Calculations with rigid-ion Morse in LAMMPS were used to determine the biaxial strain in the (10-10) plane at which MgZn2O3 (P3m1) attains a mean nearest-neighbour distance of 1.9745 Å, within 0.0004 Å. Within this study, runs can be made at -0.75, 0, +0.75 and +1.5 % and at no other setting.

The first run, at 0 %, gives 1.9688 Å.

At this stage the result was too low. It is known that stretching a crystal usually moves its atoms apart, so +0.75 % was chosen next, giving 1.9715 Å.

The linear estimate from the last two runs is about +1.58 %. Choosing the nearest setting, +1.5 %, gives 1.9744 Å.

The result agrees with the target of 1.9745 Å within the tolerance, so the search stopped here.